You want to know what share of Si replaced by Sn brings the mean nearest-neighbour distance of SiO2 (Fd-3m) to 1.646 Å, give or take 0.010 Å. I find out with MACE-MPA-0 in MACE 0.3.16. The available runs cover 0, 25, 50, 75 and 100 %, with nothing in between.

Starting at 0 %, I get a value of 1.615 Å. A value below the target came from the very first run, which used an extreme setting. Only the settings on the opposite side are left, and 50 % is tried next, giving 1.671 Å.

Going by a straight line through the last two points, the target lies at about 28 %. So I take 25 %, the nearest setting, which gives 1.640 Å. This lies within the tolerance, so I stop the search.